A crystal with an effective hole mass of 0.51 mₑ, within 0.05 mₑ, is sought among 12 crystals that contain magnesium. One candidate at a time is calculated with PBEsol in Quantum ESPRESSO. The band gap of each candidate is known from earlier calculations. The values are listed below.

```
candidate            band gap (eV)
MgSc4ZnSe8 (F-43m)           0.430
Mg3ZnSi4P8 (P1)              1.532
MgZn5O6 (P31m)               1.130
Mg2HgTe3 (P3m1)              0.537
Mg2Zn3CdS6 (P31m)            2.114
Mg2Zn5CdO8 (P1)              1.018
BaMgSO (R3m)                 2.518
Mg6ZnO7 (R-3m)               3.508
Ca2MgS3 (Immm)               2.427
Mg2Cd2TeSeS2 (Amm2)          1.038
MgZn3O4 (Cmc2_1)             1.294
La2MgSiO6 (R-3)              4.032
```

Earlier results for crystals that contain magnesium show that those with a larger band gap mostly have a larger effective hole mass. This guides the choice among the candidates.

For BaMgSO, the first candidate, the effective hole mass is 0.71 mₑ.

Since the value is too high, Ca2MgS3 is taken next for its smaller band gap of 2.427 eV. The result is 0.49 mₑ.

The result agrees with the target of 0.51 mₑ within the tolerance. This crystal is the one looked for.